Which of the crystals that contain selenium meets a set maximum zone-centre phonon frequency without LO shift

The aim was to find which of 13 crystals that contain selenium had a maximum zone-centre phonon frequency without LO shift of 425.3 cm⁻¹, within 10.0 cm⁻¹. The maximum zone-centre phonon frequency without LO shift was calculated for one candidate at a time with GFN1-xTB in tblite 0.8.0. The volume per atom of each candidate was known from earlier calculations and is listed below.

```
candidate          volume per atom (Å³)
CdPb4Se5 (I-4m2)                 35.520
W2Mo2SeS7 (Pm)                   17.401
TaMo3Se8 (P-6m2)                 19.822
Mo6SbSe8 (R-3)                   21.070
TaW3SeS7 (P3m1)                  17.128
ZnPb3Se4 (R-3m)                  24.914
WMoSe4 (Pmmn)                    19.331
ZnPb4Se5 (I4/mmm)                25.534
ZrWSe3S (P3m1)                   20.785
NbMo3Se4S4 (P3m1)                18.162
WMoSe4 (P-6m2)                   19.350
WMoSe3S (Cm)                     18.579
WSeS (P6_3mc)                    17.764
```

Among crystals that contain selenium, a larger volume per atom had mostly gone with a lower maximum zone-centre phonon frequency without LO shift in earlier results. The search used this as a guide, within crystals that contain selenium only.

First, ZnPb3Se4 was calculated. Its maximum zone-centre phonon frequency without LO shift came out as 189.1 cm⁻¹. The result lay below the target. The next candidate, TaW3SeS7, had a smaller volume per atom (17.128 Å³) and gave 449.2 cm⁻¹. Linear estimate of the volume per atom at the target: about 17.843 Å³. Nearest remaining candidate: WSeS (17.764 Å³). Result: 419.3 cm⁻¹. This crystal met the target, so the search stopped here.